Calculations with r2SCAN, done in the unnamed plane-wave code, are used to find the pressure at which the mean nearest-neighbour distance of Ge5Sn3 (Pm) comes to 2.547 Å, within a tolerance of 0.001 Å. For reference, the available settings are 0, 0.5, 1 and 2 GPa, and no others.

At 2 GPa, the first calculation yields 2.521 Å. A value that is too low calls for a change of setting, and pressure usually brings the atoms closer together. The next choice is 0.5 GPa, with a result of 2.540 Å. A linear estimate based on the two most recent runs points to about -0.05 GPa. Running at the nearest setting, 0 GPa, gives 2.547 Å. That is close enough to the target of 2.547 Å, and the search stops here.